The question here is which of 12 films that contain magnesium has an electron affinity of 4.510 eV, to within 0.100 eV. We calculate the electron affinity for one candidate at a time with r2SCAN in the unnamed code. Structures were not relaxed in these runs but taken from a prior relaxation with PBEsol. Earlier calculations give the following band gaps for the candidates.

| candidate | crystal structure | film | band gap (eV) |
|---|---|---|---|
| MgGaInO4(11-20) | R3m | 6.7 Å | 2.361 |
| Mg2Zn3S5(11-20) | R3m | 7.7 Å | 3.408 |
| Mg3ZnO4(110) | P4/mmm | 8.5 Å | 3.034 |
| Mg9Zn4Sn2O15(100) | – | 13 Å, Sn at the surface | 0.943 |
| MgZn4O5(100) | I-4 | 7.2 Å | 1.724 |
| MgCdSeS(11-20) | P3m1 | 8.3 Å | 2.863 |
| MgZn3O4(010) | Cm | 6.5 Å | 2.282 |
| MgZn4Se4S(11-20) | R3m | 8.0 Å | 2.708 |
| MgZnO2(11-20) | P3m1 | 6.5 Å | 2.568 |
| Mg5Se2S3(010) | Cm | 8.2 Å | 3.630 |
| MgO(10-10) | – | 12 Å, Mg at the surface | 3.725 |
| MgSnAs2(11-20) | R3m | 8.6 Å | 0.844 |

The choice is guided by earlier results for films that contain magnesium, in which candidates with a larger band gap mostly have a smaller electron affinity.

A first calculation, for MgO(10-10), yields an electron affinity of 1.759 eV. Since the value is too low, a crystal with a smaller band gap comes next. That is MgSnAs2(11-20), at 0.844 eV, and it yields 4.519 eV. This crystal is the one sought, which ends the search after two runs.